# Finding the biaxial strain in the (11-20) plane that gives HgS (P3_221) the density we want

We want to find the biaxial strain in the (11-20) plane at which HgS (P3_221) has a density of 8.077 g/cm³, give or take 0.020 g/cm³. To get there, we run rev-vdW-DF2 in VASP 6.6.1. The runs are limited to -1.5, -0.75, 0, +0.75 and +1.5 %, with nothing in between.

The first run, at 0 %, gives 7.999 g/cm³. We know that stretching a crystal usually lowers its density. With the current value too low, the sensible next step is -1.5 %, and that gives 8.154 g/cm³. If you draw a straight line through the last two points, it reaches the target near -0.75 %. So we go to -0.75 %, the closest available, and get 8.079 g/cm³. So we're within the tolerance, and that ends the search.